Which of 12 crystals of four elements has an effective hole mass of 0.62 mₑ, within 0.09 mₑ? Candidates were calculated one at a time with r2SCAN in the unnamed code. The crystal structures had been relaxed with PBE beforehand. Values of the band gap from earlier calculations are given below for all candidates.

```
candidate	structure	band gap (eV)
Na4MgTe2Br2	I4/mmm	1.06
Al3Ga2BN6	Cm	3.74
Mg6BiSbAs2	Ama2	0.77
Ba2VGaO6	Pmm2	1.20
La2ScAlO6	P4/mmm	3.42
YScAl2O6	P4/mmm	2.15
BaCdSeO	Pm	0.72
GeSn2Te2Se	P3m1	0.50
Pb4Te2SeS	Pmm2	0.74
ScInCdO4	R3m	1.63
Lu2TaPO8	Cm	3.34
MgSnBi2O6	Cm	3.17
```

For crystals of four elements, a larger band gap had mostly gone with a larger effective hole mass in earlier results, and this was used to decide which candidate to try. First, Lu2TaPO8 was calculated: 2.95 mₑ. Since the value exceeded the target, BaCdSeO, with its smaller band gap of 0.72 eV, was taken next, giving 0.45 mₑ. By a straight line through the last two points, the target lay at a band gap of about 0.90 eV. Among the remaining candidates Mg6BiSbAs2 was nearest (0.77 eV) and gave 0.27 mₑ. Against the rule of thumb, Mg6BiSbAs2 took the result further from the target. The band gap was clearly not the only factor, and the search continued. Being too low, the result pointed to a larger band gap. Ba2VGaO6 (1.20 eV) was calculated next and gave 1.50 mₑ. Too high, so the search moved to a smaller band gap, choosing Na4MgTe2Br2 at 1.06 eV. It gave 0.56 mₑ. The crystal sought had been found, after five runs.